Which of 13 crystals of space group P3m1 has a minimum direct gap of 0.866 eV, within 0.200 eV? We calculate the minimum direct gap for one candidate at a time, using HSEsol in VASP. The atomic positions and cell shapes had already been relaxed with PBEsol. The present calculations start from those structures.

We start from what is known. The following table lists the mean atomic mass of each candidate.

| candidate | mean atomic mass (u) |
|---|---|
| Ga3AlAs4 | 66.98 |
| CuInS2 | 60.62 |
| LuScO3 | 53.58 |
| BePb2SeS2 | 94.42 |
| AlBP2 | 24.93 |
| YSc2In3N6 | 50.61 |
| Si3PbC4 | 42.44 |
| Si3SnC4 | 31.38 |
| LaScO3 | 46.37 |
| Zn2HgTe3 | 119.02 |
| InBiS2 | 96.98 |
| AlIn3As4 | 83.89 |
| Al2InP3 | 43.62 |

Among crystals of space group P3m1, a higher mean atomic mass has mostly gone with a smaller minimum direct gap in earlier results. This helps us decide which candidate to try.

We begin with Si3PbC4. Its minimum direct gap comes out as 2.104 eV. The value is above the target. We therefore choose CuInS2, which has a higher mean atomic mass of 60.62 u, and obtain 1.553 eV. Drawing a straight line through the last two results, we expect the target near a mean atomic mass of 83.29 u. The closest remaining candidate is AlIn3As4 at 83.89 u, and it gives 0.809 eV. This is within the tolerance of the target, so this crystal is the one we were looking for.